**Which of the sheets that contain chlorine has the required ionisation energy**

We seek, among 8 sheets that contain chlorine, a crystal whose ionisation energy is 7.37 eV to within 0.06 eV. Each candidate is calculated in turn using r2SCAN+rVV10 in VASP. Structural relaxation was carried out separately, with rev-vdW-DF2, prior to these calculations.

Earlier calculations give the following values of band gap for the candidates.

```
candidate          form  band gap (eV)
VClO           2 layers          0.156
MnCdCl4        2 layers          3.114
Ag2ReCl6       2 layers          1.486
TiCl3          2 layers          0.327
CrCl3          2 layers          2.442
CrClO      single layer          1.506
GeSnPCl        2 layers          1.160
Ni2BrCl3   single layer          1.950
```

For sheets that contain chlorine, earlier results indicate that the ionisation energy is mostly higher where the band gap is larger. The choice of candidates follows this trend.

1. The first candidate is Ni2BrCl3. Its ionisation energy comes out as 6.93 eV.
2. The result is below target, so a larger band gap is called for. CrCl3 has 2.442 eV and comes out at 7.37 eV.

This crystal is the one sought, and the search ends.